# Which of the films that contain cadmium meets a target ionisation energy

The aim is to find, among 12 films that contain cadmium, one with an ionisation energy of 5.897 eV, give or take 0.050 eV. Candidates are calculated one by one with HSE06@PBE in GPAW. The geometries come from an earlier relaxation with r2SCAN.

From previous calculations, the band gap of every candidate is known. The table lists them.

| candidate | crystal structure | film | band gap (eV) |
|---|---|---|---|
| Cd2SeS(10-10) | P6_3mc | 3.7 Å | 2.50 |
| MgCdTe2(11-20) | R3m | 9.2 Å | 2.60 |
| CdS(10-10) | wurtzite | 14.3 Å | 2.23 |
| CdGeO3(11-20) | R-3c | 5.3 Å | 2.73 |
| CdGeP2(110) | I-42d | 6.1 Å | 1.27 |
| CdPbTeS(11-20) | R3m | 8.4 Å | 1.79 |
| CsCdBr3(10-10) | P6_3/mmc | 13.2 Å | 4.17 |
| CdZnS2(11-20) | P3m1 | 3.9 Å | 3.72 |
| MgCdSeS(11-20) | P3m1 | 6.3 Å | 3.31 |
| Cd3TeSeS(100) | Imm2 | 4.4 Å | 2.37 |
| MgCdSe2(11-20) | R3m | 8.6 Å | 2.81 |
| CdPbSeS(11-20) | P3m1 | 8.1 Å | 2.11 |

Among films that contain cadmium, a larger band gap has mostly gone with a higher ionisation energy in earlier results. That is used here to pick candidates. Candidate one is CdGeO3(11-20), and it gives 7.419 eV. Too high, so the next pick has a smaller band gap. That is CdGeP2(110), at 1.27 eV, and it comes out at 5.827 eV. Since the value falls short, we turn to CdPbTeS(11-20), with a larger band gap of 1.79 eV. The result is 5.287 eV. The result for CdPbTeS(11-20) moved away from the target, against the rule of thumb, so band gap is not all that counts. The search goes on. Since the value falls short, we turn to Cd2SeS(10-10), with a larger band gap of 2.50 eV. The result is 6.217 eV. Using a linear estimate, a band gap of about 2.26 eV should hit the target. The best match left is CdS(10-10), with 2.23 eV, and its result is 6.603 eV. Contrary to the rule of thumb, CdS(10-10) moved the result away from the target. Other factors besides band gap are at work, so the search continues. Since the result is too high, CdPbSeS(11-20) follows, its band gap being smaller at 2.11 eV. It gives 5.874 eV. That is a match, which ends the search after six runs.